**Locating a target volume per atom for Nb2SnO6 (P-3m1) by scanning the pressure**

For Nb2SnO6 (P-3m1), the pressure giving a volume per atom of 11.16 Å³ within 0.02 Å³ is sought through r2SCAN calculations in VASP. We considered exclusively the values 0, 2, 4 and 6 GPa.

A first calculation at 6 GPa returns 11.03 Å³. Physical reasoning sets the next step: pressure lowers the volume per atom. As the value is too low, the search continues at 4 GPa and obtains 11.16 Å³. This lies within the tolerance of the target, so the search ends after two runs.